Screening of crystals of space group I-4 for a target band gap

Calculations with AM05 in VASP are performed on one candidate at a time to find which of 16 crystals of space group I-4 has a band gap of 7.38 eV, within 0.20 eV. The mean nearest-neighbour distance of each candidate, known from earlier calculations, is listed in the following table.

\begin{tabular}{lr}
\hline
candidate & mean nearest-neighbour distance (Å) \\
\hline
GaInHgTe4 & 2.700 \\
Ga2CdTe4 & 2.666 \\
InCuGeSe4 & 2.425 \\
Be2SiSnN4 & 1.809 \\
Al2GaInN4 & 1.934 \\
BAsO4 & 1.513 \\
Ga2CdSe4 & 2.458 \\
Hf2SiGeO8 & 1.795 \\
AlGaAu2S4 & 2.328 \\
YV2GaO8 & 1.807 \\
Ga4Ge2SeS & 2.436 \\
Zr2TiGeO8 & 1.867 \\
ZnAgAsO4 & 1.841 \\
InPS4 & 2.123 \\
ZnGa2S4 & 2.292 \\
BPO4 & 1.478 \\
\hline
\end{tabular}

Earlier results for crystals of space group I-4 show that those with a larger mean nearest-neighbour distance mostly have a smaller band gap. This trend was used to guide the choice of candidates.

For InPS4, the first crystal calculated, the band gap comes out as 2.46 eV. The result lies below the target. Accordingly, BPO4, whose mean nearest-neighbour distance of 1.478 Å is smaller, is calculated next and gives 7.45 eV. The target of 7.38 eV is reached within the tolerance, and the search was completed after two runs with this crystal.